A screen of crystals of space group I4mm by elastic constant C11

Which of 10 crystals of space group I4mm had an elastic constant C11 of 148 GPa, within 10 GPa? The elastic constant C11 was calculated for one candidate at a time with MACE-MPA-0 in MACE 0.3.16.

The table below shows the volume per atom for every candidate, taken from earlier calculations.

<table>
<tr><th>candidate</th><th>volume per atom (Å³)</th></tr>
<tr><td>ZrTiMoN3</td><td>10.9</td></tr>
<tr><td>Ti3Al2Cu2</td><td>14.9</td></tr>
<tr><td>TiNb2CN2</td><td>10.6</td></tr>
<tr><td>BaFe2SbP</td><td>20.3</td></tr>
<tr><td>CuSnO2</td><td>16.2</td></tr>
<tr><td>AlNiCu</td><td>12.1</td></tr>
<tr><td>CoPt3Si4</td><td>13.7</td></tr>
<tr><td>Ba4BiPO</td><td>35.6</td></tr>
<tr><td>TiTaNbC3</td><td>10.9</td></tr>
<tr><td>TiAlAg</td><td>16.4</td></tr>
</table>

This rule held for crystals of space group I4mm in earlier results: those with a larger volume per atom mostly had a lower elastic constant C11. It shaped the order of the search. TiNb2CN2 was calculated first. Its elastic constant C11 came to 504 GPa. Too high, and the search moved to a larger volume per atom, choosing TiAlAg (16.4 Å³), which gave 186 GPa. Since the value was above the target, BaFe2SbP was tried next, with a larger volume per atom of 20.3 Å³. The result was 145 GPa. The match was close enough to 148 GPa, and the search among the crystals ended with this one.